I am searching for the pressure that brings the volume per atom of HfSiSnO6 (P2) to 19.194 Å³, within 0.070 Å³. Each run is a PBEsol calculation in VASP 6.6.1. Runs are possible at 0, 1.5, 3 and 4.5 GPa and at no other setting.

Run 1 at 1.5 GPa: 19.584 Å³. Result is too high. From physics, pressure lowers the volume per atom. Next I ran 4.5 GPa, and it gave 18.673 Å³. A straight line through the last two runs reaches the target at about 2.8 GPa. The nearest setting available is 3 GPa, which gives 19.173 Å³. Close enough to 19.194 Å³. Search done.